Finding the biaxial strain in the (0001) plane that gives Si4Ge3PbC2 (R3m) the right volume per atom

The question is which biaxial strain in the (0001) plane gives Si4Ge3PbC2 (R3m) a volume per atom of 18.272 Å³, within a tolerance of 0.070 Å³. Each step is a calculation with rev-vdW-DF2, carried out in VASP. Runs are available at -2.4, -1.2, 0, +1.2 and +2.4 % and at no other settings.

Starting at 0 %, the calculation returns 17.556 Å³. It is known that stretching a crystal usually gives it more volume. Since the value found so far is too low, the search shifts accordingly to +2.4 %, where the result is 18.265 Å³. The run at +2.4 % gives 18.265 Å³, close enough to 18.272 Å³. The search is complete.